## Looking for a target minimum direct gap among crystals of space group P3_121

The goal: among 9 crystals of space group P3_121, find a minimum direct gap of 1.9 eV. Within 0.2 eV is fine. The minimum direct gap comes from PBE, run in GPAW, candidate by candidate.

The table below shows the mean nearest-neighbour distance for each candidate. We have these from earlier calculations.

| candidate | mean nearest-neighbour distance (Å) |
|---|---|
| BeH2 | 1.43 |
| TiO2 | 1.82 |
| SiSe2 | 2.32 |
| SnO2 | 1.96 |
| AlAsO4 | 1.72 |
| BeBr2 | 2.21 |
| BeCl2 | 2.04 |
| GeO2 | 1.78 |
| Te | 2.88 |

Earlier results on crystals of space group P3_121 tell us something. Mean nearest-neighbour distances and minimum direct gaps mostly move in opposite directions there. A larger mean nearest-neighbour distance points to a smaller minimum direct gap. That guides the search.

Start with AlAsO4. It comes out at 3.8 eV. That's above the target. We go for a larger mean nearest-neighbour distance: BeCl2, with 2.04 Å. Result: 6.5 eV. The rule of thumb didn't hold for BeCl2. Its result is further from the target. The mean nearest-neighbour distance alone doesn't decide it. We carry on. As the result lies above the target, SiSe2 is chosen next for its larger mean nearest-neighbour distance of 2.32 Å. It yields 1.8 eV. So this is the crystal we were looking for.